Among 15 crystals of space group I4/mmm, we want the one that reaches a mean nearest-neighbour distance of 3.51 Å, within 0.06 Å. We compute the mean nearest-neighbour distance with PBE in VASP, one crystal after another.

We already know the mean atomic mass of every candidate, so we list it here:

\begin{tabular}{lr}
\hline
candidate & mean atomic mass (u) \\
\hline
NbNi3 & 67.2 \\
Mg2Zn & 38.0 \\
Li2PdI6 & 98.0 \\
CsRb3I2Br2 & 100.4 \\
LiAuO & 73.3 \\
LaMn2Si2 & 61.0 \\
KFe2As2 & 60.1 \\
Ba4ZrHf2SnO12 & 65.4 \\
Sc2GaN3 & 33.6 \\
NdNi2Ge2 & 81.4 \\
Ca3Cu2Cl2O4 & 34.7 \\
K2MgF4 & 25.5 \\
LaC2 & 54.3 \\
Mg4Cd2P2I5Cl & 75.3 \\
KLaBi & 129.0 \\
\hline
\end{tabular}

Among crystals of space group I4/mmm, a higher mean atomic mass mostly goes with a larger mean nearest-neighbour distance, judging by earlier results. That guides our choice here.

First up is Mg2Zn. It comes out at 2.87 Å.

The result is below the target, so we go for a higher mean atomic mass. With LiAuO, at 73.3 u, we get 2.02 Å.

For LiAuO, the value drifts away from the target, which tells us mean atomic mass is not the only thing that counts. We carry on with the search. Since we're below the target, we try KLaBi, with its higher mean atomic mass of 129.0 u. It gives 3.51 Å.

That is the one we want, so we stop the search after three runs.